# Selection of a crystal with a given volume per atom from a set of crystals of the NiAs type

The task is to identify which of 10 crystals of the NiAs type has a volume per atom of 8.21 Å³ within 0.40 Å³. Candidates are calculated one after another with rSCAN, using VASP.

The table below summarizes the mean atomic mass of each candidate, which does not need to be calculated.

```
candidate,mean atomic mass (u)
WN,98.9
NiSe,68.8
ZnSe,72.2
VN,32.5
NiS,45.4
NiTe,93.1
ZrN,52.6
GaAs,72.3
CrN,33.0
AlAs,51.0
```

Candidates were chosen with reference to earlier results for crystals of the NiAs type, which show that a higher mean atomic mass mostly goes with a larger volume per atom.

Starting with WN, a value of 9.99 Å³ is obtained.

A crystal with a lower mean atomic mass is required because the result lies above the target. NiTe, with a mean atomic mass of 93.1 u, is calculated next and gives 18.22 Å³.

The result for NiTe departs from the target despite the rule of thumb. Since the mean atomic mass is evidently not all that matters, the search is continued with the remaining candidates. Since the value is too high, the search moves to a lower mean atomic mass. For NiS, with 45.4 u, 13.09 Å³ is obtained.

This result is too high, so a crystal with a lower mean atomic mass is taken next: VN, with a mean atomic mass of 32.5 u. It gives 8.60 Å³.

This is within the tolerance of the target, 8.21 Å³, and this crystal is therefore identified as the one sought. The search ended after four runs.